Locating the biaxial strain in the (0001) plane at which CoNiRuSi6 (P3m1) attains a required mean nearest-neighbour distance

At which biaxial strain in the (0001) plane does the mean nearest-neighbour distance of CoNiRuSi6 (P3m1) come to 2.354 Å within 0.001 Å? This was determined from a series of PET-OMat-S calculations performed with UPET. Runs are available at 0, +1, +2 and +3 % and at no other settings.

Starting at 0 %, we obtain 2.338 Å.
Given that stretching a crystal usually moves its atoms apart, and that the value found so far is too low, the search continues at +2 %. The result there is 2.354 Å.
This meets the target within the tolerance, and the search is therefore complete.